We determine the share of Cd replaced by Mg for which the longitudinal speed of sound of ZnCdO2 (P3m1) comes to 6.714 km/s, within 0.090 km/s, by a sequence of calculations with MACE-MPA-0 in MACE. At settings other than 0, 33.3, 66.7 and 100 %, no runs could be done.

The calculation at 0 % serves as a starting point and gives 4.861 km/s. The value from the first run is too low, and that run used the extreme setting. Accordingly, the search continues on the one remaining side with 33.3 %, which gives 5.184 km/s.

The change was in the right direction but insufficient, so the setting is moved further to 100 %. This gives 6.678 km/s. The deviation from the target is now within the tolerance, and the search is concluded.

For reference, the complete sequence of runs is given below.

```
share replaced (%)  longitudinal speed of sound (km/s)
0                                                4.861
33.3                                             5.184
100                                              6.678
```